At which biaxial strain in the (001) plane would the band gap of MgO (rock salt) come to 8.40 eV, within 0.01 eV? We answered this with GLLB-SC runs in GPAW. The structures had been relaxed beforehand with PBEsol. Runs were possible only at -1.5, -1, -0.5 and 0 %.

Starting at 0 %, we obtained 8.22 eV. Because the first run, at an extreme setting, already gave a value that was too low, the search could only move in one direction. −1 % came next and gave 8.34 eV. Following a straight line through the previous two runs to about −1.50 %, we ran at the nearest setting, −1.5 %, and obtained 8.40 eV. The value was within the tolerance, which ended the search.

For reference, the table gives every run in the order it was made.

| strain (%) | band gap (eV) |
|---|---|
| 0 | 8.22 |
| −1 | 8.34 |
| −1.5 | 8.40 |